## Setting the Young's modulus of ZrHfCo4Si4 (Cmmm) by variation of share of Co replaced by Ni

Target for this series: a Young's modulus of 205.28 GPa for ZrHfCo4Si4 (Cmmm), within 3.00 GPa, by adjusting the share of Co replaced by Ni. Calculations are done with MACE-MPA-0 in MACE 0.3.16. No settings other than 0, 25, 50, 75 and 100 % could be computed in this series.

Starting at 75 %, the calculation yielded 216.23 GPa. The value exceeds the target, and one run alone does not indicate the direction. A second run at 25 % gave 243.39 GPa. A straight line through the last two runs reaches the target at about 95 %. The nearest available setting, 100 %, gave 204.50 GPa. The result agrees with the target of 205.28 GPa within the tolerance, so no further runs are needed. The search took three runs.